There are 12 films that contain palladium to choose from, and the one wanted has a maximum atomic spin moment of 6.840 μB, to within 0.080 μB. Its maximum atomic spin moment is found by calculations with PBEsol in VASP 6.6.1, done for one candidate after another. The table below lists the mean nearest-neighbour distance of each candidate, taken from earlier calculations.

| candidate | crystal structure | film | mean nearest-neighbour distance (Å) |
|---|---|---|---|
| Co3Pd(100) | Imm2 | 5.1 Å | 2.383 |
| GdPd3(111) | Cu3Au type | 7.1 Å | 2.828 |
| Co6Pd(100) | C2/m | 7.8 Å | 2.355 |
| Ni3Pd(010) | P2_1/m | 3.6 Å | 2.373 |
| MnFeNiPd(110) | P4mm | 7.6 Å | 2.450 |
| Co3Pd2Ir(100) | – | 8 Å, Ir at the surface | 2.429 |
| MnPdGe(10-10) | P-62m | 10.2 Å | 2.534 |
| FeNi4Pd2(100) | C2/m | 4.2 Å | 2.441 |
| Fe2Co4Pd3(001) | – | 12 Å, Fe at the surface | 2.480 |
| CoNiPd(11-20) | P3m1 | 6.5 Å | 2.394 |
| Mn2CoPd(110) | P4/mmm | 8.3 Å | 2.469 |
| Co5Pd(110) | P4/mmm | 7.2 Å | 2.377 |

Previous results for films that contain palladium indicate that the maximum atomic spin moment is mostly larger where the mean nearest-neighbour distance is larger. This relation guided the search.

Starting with FeNi4Pd2(100), the maximum atomic spin moment comes out as 2.991 μB.

The value is too low. The next choice is therefore GdPd3(111), which has a larger mean nearest-neighbour distance of 2.828 Å, and its result is 6.787 μB.

With this value inside the tolerance, this crystal is the one that was looked for.